We want to find which of 12 crystals of space group I4/mmm has a density of states near the Fermi level of 0.790 states/eV per atom, within 0.050 states/eV per atom. We calculate the density of states near the Fermi level for one candidate at a time with WC in Quantum ESPRESSO. The calculations use crystal structures that we relax beforehand with r2SCAN.

Each candidate comes with a known mean atomic mass, listed in the table below.

| candidate | mean atomic mass (u) |
|---|---|
| ZrHf2C3 | 80.71 |
| Y2NiO4 | 42.93 |
| La2AsO2 | 76.95 |
| CdCu2S2 | 60.72 |
| KO2 | 23.70 |
| KFe2As2 | 60.13 |
| Hf2TiC3 | 73.48 |
| BaFe2As2 | 79.77 |
| Mn2Al | 45.62 |
| KC2 | 21.04 |
| CaFe2As2 | 60.32 |
| Hg5Te4Se | 159.23 |

Earlier results show a trend for crystals of space group I4/mmm. When their mean atomic mass is higher, their density of states near the Fermi level is mostly lower, so I let this guide the choice. We start with KO2, whose density of states near the Fermi level comes out at 1.624 states/eV per atom. Because the result is too high, we move to a higher mean atomic mass and choose ZrHf2C3 (80.71 u). Its result is 0.141 states/eV per atom. The last two results suggest, by a straight line, a mean atomic mass of about 55.76 u for the target. Among the candidates left, KFe2As2 (60.13 u) is nearest, and its result is 0.780 states/eV per atom. This matches 0.790 states/eV per atom within the tolerance, so the search ends here after three runs.